## Dependence of the lattice parameter b of Sn2CO6 (C222) on pressure

The aim is to find the pressure for which Sn2CO6 (C222) has a lattice parameter b of 9.06 Å, to within 0.01 Å. Calculations with PBE, carried out in VASP, serve this purpose. Calculations can be performed only at the following settings: 0, 3, 6 and 12 GPa.

An initial calculation at 0 GPa yields 9.14 Å. It is known that pressure usually shortens the lattice parameters. As the value at this stage is too high, the search proceeds to 6 GPa, which gives 9.00 Å.

A straight line fitted to the last two values meets the target at approximately 3.4 GPa. The run at 3 GPa, the setting closest to this estimate, returns 9.06 Å. This value lies within the tolerance, and the search concludes.